**Finding the isotropic strain at which PtS2 (CdI2 type) reaches a target pressure**

The pressure of PtS2 (CdI2 type) should come to 7.3 GPa, within 0.8 GPa. Calculations in the unnamed plane-wave code with PBEsol show at which isotropic strain this happens. Runs are possible only at -3, -2.5, -2, -1.5, -1, -0.5, +0.5, +1.5 and +3 %.

The first run, at -3 %, gives 12.0 GPa. The value so far is too high. Since compressing the lattice raises the pressure, the next run uses -2 %. It gives 7.4 GPa. That is within the tolerance. The search ends after two runs.